### Which of the crystals that contain indium meets a set bulk modulus

The target was a bulk modulus of 176.69 GPa, within 6.00 GPa, among 14 crystals that contain indium. Calculations used SevenNet-0+D3(BJ) in SevenNet 0.13.0, one candidate at a time. Values of formation energy for all candidates were available from earlier calculations and are tabulated below.

```
candidate      structure  formation energy (eV/atom)
YSc3Al4In4N12       P3m1                       -0.98
Ga5InTe6              Cm                       -0.30
SrLi3InTe4         P-43m                       -0.71
In6Se5S               Cm                       -0.52
AlGaIn2O6             R3                       -2.07
ScAl6InN8           R-3m                       -1.22
AlIn3O6               R3                       -1.99
InCdBiTe             R3m                       -0.13
GaInN2              P3m1                       -0.25
Ga2In2Se3S          P3m1                       -0.54
ScGa2InO6             R3                       -2.28
LiInO2          P4_12_12                       -1.76
ZnIn2Se4            Ama2                       -0.57
In4Se3S             P3m1                       -0.52
```

The choice of candidates followed a trend seen in earlier results for crystals that contain indium: where the formation energy was higher, the bulk modulus was mostly lower.

1. For ZnIn2Se4, the first candidate, the result was 35.54 GPa.
2. Too low. A lower formation energy was sought, and AlIn3O6, at -1.99 eV/atom, gave 165.59 GPa.
3. From the last two points, a straight line gave about -2.11 eV/atom for the formation energy at the target. AlGaIn2O6, with -2.07 eV/atom, was nearest among those left and gave 180.85 GPa.

It matched 176.69 GPa within the tolerance, which identified it as the crystal looked for. The search took three runs.